### Screening crystals that contain cobalt by transverse speed of sound

Using UPET at the PET-OMat-S level, we looked for a crystal among 9 crystals that contain cobalt whose transverse speed of sound is 2.88 km/s, within 0.03 km/s, one calculation at a time. For all candidates the mean atomic mass is already available:

| candidate | mean atomic mass (u) |
|---|---|
| FeCoPt2 (Pmmm) | 126 |
| CoPt3Si4 (Pm) | 95 |
| Fe4CoPd5 (P4/mmm) | 81 |
| TiCoNi3Si10 (R3m) | 38 |
| Al3CoNiAg (P3m1) | 51 |
| TiCoCuRu (P4mm) | 68 |
| ZrCoSi2 (P4/mmm) | 52 |
| Co3NiSi3Ge (Pm) | 49 |
| VCo2Pb (Heusler) | 94 |

Earlier results for crystals that contain cobalt suggest that the transverse speed of sound is mostly lower where the mean atomic mass is higher, and the search uses this as a guide.

The search starts with VCo2Pb, giving 1.77 km/s.

Too low. A lower mean atomic mass should help, so TiCoNi3Si10 (38 u) comes next, giving 3.46 km/s.

A linear estimate from the last two points suggests a mean atomic mass near 57 u. The closest remaining candidate is ZrCoSi2, at 52 u, giving 2.99 km/s.

Too high. A higher mean atomic mass should help, so TiCoCuRu (68 u) comes next, giving 2.89 km/s.

That identifies the crystal sought, and no further candidates are needed.